Which of 8 crystals of two elements has an electronic permittivity of 9.017 within 0.200? Candidates are calculated one at a time with PBE+D2 in Quantum ESPRESSO 7.5. The geometries used here come from an earlier relaxation with PBEsol. Band gap for each candidate, from earlier calculations:

```
candidate    structure  band gap (eV)
AlAs          wurtzite           1.71
AlP           wurtzite           1.94
ZnS        zinc blende           2.22
LiCl         rock salt           6.56
CaF2          fluorite           7.41
SiO2            rutile           5.41
ZnTe       zinc blende           1.32
AlN           wurtzite           4.16
```

Within crystals of two elements, earlier results link a larger band gap to a lower electronic permittivity in most cases. The selection relies on this.

SiO2 is calculated first. Its electronic permittivity is 3.448. The result is below the target, so the next candidate has a smaller band gap: ZnTe, at 1.32 eV. It gives 8.902. This crystal meets the target of 9.017 within tolerance. The search ends after two runs.